Screening crystals that contain antimony by mean nearest-neighbour distance

The task: find, among 11 crystals that contain antimony, a crystal whose mean nearest-neighbour distance is 2.64 Å, within 0.02 Å. Each candidate gets its own PBE calculation in VASP 6.6.1. For each candidate, the table gives the known mean atomic mass.

```
candidate     structure  mean atomic mass (u)
ZnNi2PdSb4         P2/m                 97.03
Al2In3Sb3P2        Imm2                 82.57
InBSbAs             R3m                 80.58
Ga3In3SbAs4P         Pm                 83.84
CaZnCdSb2          P3m1                 92.28
Li3Ag3SbAs         P3m1                 67.64
LaCuSbCl            R3m                 89.92
Al4GaIn2Sb7        Imm2                 89.97
NbSbO4           Pmn2_1                 46.44
PdPt3Bi7Sb           R3                189.69
AlGaInSb3        Pmn2_1                 96.13
```

For crystals that contain antimony, earlier results link a higher mean atomic mass to a larger mean nearest-neighbour distance in most cases. We let this steer the search.

For NbSbO4, our first candidate, the mean nearest-neighbour distance is 1.92 Å.

That is too low, so we turn to a crystal with a higher mean atomic mass: ZnNi2PdSb4, with 97.03 u. It gives 2.64 Å.

This is the crystal we are looking for, so the search stops here.